The problem is to find which of 13 crystals of four elements has a shear modulus of 16 GPa, within 4 GPa. The shear modulus is calculated with SevenNet-l3i5 in SevenNet, for one candidate at a time. The table below lists the volume per atom of the candidates, as obtained in earlier calculations.

```
candidate     structure  volume per atom (Å³)
AlInFe2Co4       P4/nmm                12.477
Nb2CrCN2           Immm                10.391
AlGa4InN6            Cm                12.177
Mn6CoIrN2         Fm-3m                11.161
Y4ZrHf3O14         R-3m                13.325
YScIn2N4             P1                13.118
Ta2VCN2            P3m1                10.383
Ca3Al2GaSb         Imm2                27.061
ScFe2RuO6            R3                11.309
NiCu8Ag6Pt           Pm                14.473
Zn2CuSnO4          C2/m                13.392
Ti2Al5Ni2Rh5       P4mm                13.620
Si2GeSnO8          Cmm2                 9.485
```

For crystals of four elements, earlier results indicate that the shear modulus is mostly lower where the volume per atom is larger. The choice of candidate is guided accordingly. Starting with AlGa4InN6, we obtain 86 GPa. The value lies above the target, which points to a crystal with a larger volume per atom. For Ti2Al5Ni2Rh5, with 13.620 Å³, the result is 39 GPa. A linear estimate from the last two results places the target near a volume per atom of 14.326 Å³. The closest remaining candidate is NiCu8Ag6Pt, with 14.473 Å³. It yields 32 GPa. This is too high, so a crystal with a larger volume per atom is taken next: Ca3Al2GaSb, with a volume per atom of 27.061 Å³. It gives 18 GPa. This crystal is therefore the one sought, and the search ends here.